The question is at which biaxial strain in the (0001) plane the minimum direct gap of BeCdSeS (P3m1) reaches 0.632 eV, within 0.040 eV. We answer it with PBEsol calculations in GPAW. The available runs are at -3.6, -2.4, -1.2 and 0 % only.

At 0 % the result is 1.035 eV. The first run used an end of the available range and gave a value above the target. Only settings on one side remain, so −2.4 % is run next. It gives 0.724 eV. The linear estimate from the last two runs is about −3.1 %. The nearest setting we can use is −3.6 %: 0.524 eV. Between −3.6 % and −2.4 %, which are neighbours, the result passes through 0.632 eV. Still, neither run is within the tolerance. We report −2.4 % as the closest, at 0.724 eV. A straight line between the two points gives about −3.0 % for the target.